### Tuning the change in volume per atom of NaTaN2 (R-3m) by pressure

The target is a change in volume per atom of −5.3 % for NaTaN2 (R-3m), with a tolerance of 0.3 %. The setting varied is the pressure. Each run uses SCAN in VASP. Calculations could be carried out at 2.5, 5, 7.5 and 10 GPa and at no other settings.

We begin at 7.5 GPa. The result is −4.4 %. The value exceeds the target. A second run at 10 GPa is needed to find the direction. It yields −5.8 %. The target of −5.3 % is not reached within the tolerance by any available setting. It lies between the results of the neighbouring settings 7.5 GPa and 10 GPa. The nearer result is −5.8 %, obtained with 10 GPa. A linear estimate places the target at about 9.1 GPa.